**Finding the shear strain between [010] and [100] at which Cs2Pb2BrCl5 (Cmmm) reaches a target band gap**

Using VASP at the PBEsol level, I search for the shear strain between [010] and [100] that brings the band gap of Cs2Pb2BrCl5 (Cmmm) to 1.803 eV, with a tolerance of 0.005 eV. Only the settings 0, +1.5, +3 and +4.5 % could be computed, so the answer has to be chosen from among them.

I start at +1.5 % and obtain 1.845 eV. The value so far exceeds the target. To find the right direction, I make a second run at +4.5 % and find 1.768 eV. A linear estimate from the last two points gives about +3.1 %. I therefore run at +3 %, the nearest available setting, and get 1.805 eV. This matches the target of 1.803 eV within the tolerance, so I stopped the search after three runs.